### Finding the strain along [001] under uniaxial stress that gives ScInN2 (P4/mmm) the wanted uniaxial stress

At what strain along [001] under uniaxial stress does the uniaxial stress of ScInN2 (P4/mmm) come to 2.36 GPa, within 0.30 GPa? This is settled by calculations with UPET using PET-MAD-S 1.6. Calculations are available only at -1, -0.5, +0.5 and +1 %, so the answer has to be drawn from these settings.

The search begins at +0.5 %, where the result is 1.26 GPa.
The result so far was too low, and since more stretching needs more tensile stress, the next run used +1 %, which gave 2.44 GPa.
This lies within the tolerance, and the search ended there.
Interpolated between the runs, the setting for a value of precisely 2.36 GPa is about +0.966 %.